Tuning the mean nearest-neighbour distance of Al3InP4 (P-43m) by biaxial strain in the (001) plane

We search for the biaxial strain in the (001) plane that brings the mean nearest-neighbour distance of Al3InP4 (P-43m) to 2.4243 Å, with a tolerance of 0.0005 Å. Each run uses GFN1-xTB in tblite 0.8.0. The choice of settings is limited to -0.5, 0, +0.5 and +1 %.

We start at +0.5 % and obtain 2.4309 Å.

It is known that stretching a crystal usually moves its atoms apart. The value so far is too high, so the next run uses 0 %, with a result of 2.4278 Å.

A straight line through the last two points hits the target at about -0.56 %. At -0.5 %, the closest available, we obtain 2.4242 Å.

The result lies within the tolerance, and the target of 2.4243 Å is met after three runs.